The question here is at which biaxial strain in the (001) plane the mean nearest-neighbour distance of ScAlInN3 (Cm) reaches 1.991 Å, within 0.001 Å, and calculations with PBEsol in VASP are used to answer it. It should be kept in mind that the available settings are restricted to -3.6, -2.4, -1.2 and 0 %, and no calculation can be performed between or beyond them.

The search opens with a run at 0 %, which gives 2.000 Å. It is known that stretching a crystal usually moves its atoms apart. With the current value too high, this fixes the side on which the search must continue, and the run with -2.4 % returned 1.982 Å. On a linear estimate based on the last two runs the target lies at roughly -1.2 %. Of the settings available, -1.2 % comes closest, and there the result is 1.991 Å. With this value inside the tolerance, the search comes to an end.